### Matching a wanted maximum zone-centre phonon frequency without LO shift among crystals that contain barium

The task: find, among 12 crystals that contain barium, a crystal whose maximum zone-centre phonon frequency without LO shift comes within 20.0 cm⁻¹ of 748.2 cm⁻¹. The unnamed code computes one candidate after the other with r2SCAN.

Each candidate's volume per atom comes from earlier calculations and appears in the table below.

| candidate | volume per atom (Å³) |
|---|---|
| Ba3P (P6_3/mcm) | 59.030 |
| Ba2ZnMoO6 (Fm-3m) | 13.340 |
| BaAlGe (P-6m2) | 28.483 |
| Ba2CdSe2F2 (P-4m2) | 25.115 |
| BaF2 (fluorite) | 19.805 |
| BaMgSO (Cmcm) | 20.460 |
| BaZrAl2O6 (R32) | 10.847 |
| BaS (rock salt) | 33.154 |
| BaHfAl2O6 (R32) | 10.812 |
| Ba2ZrSnO6 (Fm-3m) | 14.457 |
| BaHgSe2 (R-3m) | 44.079 |
| Ba2TaBiO6 (I4/m) | 15.760 |

Earlier data on crystals that contain barium suggest that the volume per atom and the maximum zone-centre phonon frequency without LO shift move apart: a larger volume per atom mostly comes with a lower maximum zone-centre phonon frequency without LO shift. The choice of candidates follows this.

1. For Ba2CdSe2F2, the first candidate, the calculation returns 282.1 cm⁻¹.
2. The result falls short. The next candidate, BaHfAl2O6, has a smaller volume per atom of 10.812 Å³ and yields 763.5 cm⁻¹.

This is the crystal the search is after, found after two runs.